At which biaxial strain in the (001) plane does the in-plane stress of TiAlNi2 (Heusler) come to -1.03 GPa, within 0.20 GPa? To answer this, MEAM calculations are run in LAMMPS 22 Jul 2025 at several settings. No run can be made at settings other than -1.6, -0.8, +0.8 and +1.6 %.

The first run, at -1.6 %, gives -2.80 GPa. Because more stretching needs more tensile stress, and the value so far is too low, the workflow moves to +0.8 %. This run gives 0.42 GPa. The last two results define a straight line that reaches the target at about -0.28 %. Since the closest setting available is -0.8 %, the next run uses it and gives -0.96 GPa. That is close enough to the target of -1.03 GPa, and the search stops after three runs.